## Electronic permittivity as a selection criterion for crystals of two elements

Problem: from 13 crystals of two elements, find a crystal with an electronic permittivity of 5.15 (tolerance 0.10). The electronic permittivity is computed with PBE in Quantum ESPRESSO 7.5 for one candidate at a time.

Values of band gap, known from earlier calculations, are as follows for each candidate.

<table>
<tr><th>candidate</th><th>band gap (eV)</th></tr>
<tr><td>Y2O3 (Pbcn)</td><td>4.3</td></tr>
<tr><td>ZnS (zinc blende)</td><td>2.0</td></tr>
<tr><td>AlN (wurtzite)</td><td>4.0</td></tr>
<tr><td>BaI2 (fluorite)</td><td>3.6</td></tr>
<tr><td>NaCl (rock salt)</td><td>5.0</td></tr>
<tr><td>SrSe (rock salt)</td><td>2.3</td></tr>
<tr><td>SiC (zinc blende)</td><td>1.4</td></tr>
<tr><td>RbF (zinc blende)</td><td>4.7</td></tr>
<tr><td>ZrO2 (I4_1/amd)</td><td>3.9</td></tr>
<tr><td>HfO2 (Pca2_1)</td><td>4.4</td></tr>
<tr><td>KCl (rock salt)</td><td>5.1</td></tr>
<tr><td>LiCl (rock salt)</td><td>6.3</td></tr>
<tr><td>HfO2 (I4_1/amd)</td><td>4.5</td></tr>
</table>

For crystals of two elements, earlier results suggest that a larger band gap usually comes with a lower electronic permittivity, so the choice follows that trend.

The first candidate is BaI2. Its electronic permittivity comes out as 3.76.

The value is too low. Moving to a smaller band gap, we calculate SrSe, whose band gap is 2.3 eV, and obtain 5.18.

In total two runs were needed, and the crystal found is SrSe, with 5.18.